We want the pressure that brings the Young's modulus of Cu3Au (Cu3Au type) to 169 GPa, to within 2 GPa. Calculations with PBEsol in Quantum ESPRESSO are used to find it. Only the settings 0, 4, 8 and 12 GPa can be used for runs.

Our first setting is 0 GPa. The result is 154 GPa. Since the first run already sat at one end of the range and fell short, the search can only continue in one direction. The next run uses 8 GPa and returns 183 GPa. The linear estimate from the last two runs is about 4.1 GPa, so the next run is at 4 GPa, the nearest available setting. It gives 169 GPa. With that, the target is reached within the tolerance and the workflow stops.